## Pressure as a handle on the mean nearest-neighbour distance of CuSiSb2 (P4/mmm)

Using PBEsol in GPAW, we vary the pressure for CuSiSb2 (P4/mmm) until its mean nearest-neighbour distance comes to 2.869 Å, within 0.003 Å. Only the settings 0, 2, 4 and 6 GPa are available for runs.

At 4 GPa, the first result is 2.875 Å.

Our value is too high. It is known that pressure usually brings the atoms closer together. Following that, we try 6 GPa and obtain 2.858 Å. Between 4 GPa and 6 GPa the result crosses the target of 2.869 Å, yet neither setting is close enough. The best we can offer is 4 GPa, which gives 2.875 Å. Interpolating linearly between the two gives an estimate of about 4.7 GPa.